**Search over share of I replaced by Br for a target lattice parameter a of BiSeI (Pnma)**

The question here is at which share of I replaced by Br the lattice parameter a of BiSeI (Pnma) comes within 0.020 Å of 8.769 Å. I answered it with rev-vdW-DF2 calculations in CP2K 2026.2. I can only run the calculation at the following settings: 0, 25, 50 and 75 %.

The first run, at 25 %, gives 8.808 Å. This is above the target. To learn which way to go, I made a second run at 50 % and obtained 8.758 Å. That result lies close enough to the target of 8.769 Å, and the search stops after two runs. Between the runs, an interpolation puts exactly 8.769 Å at about 44.5 %.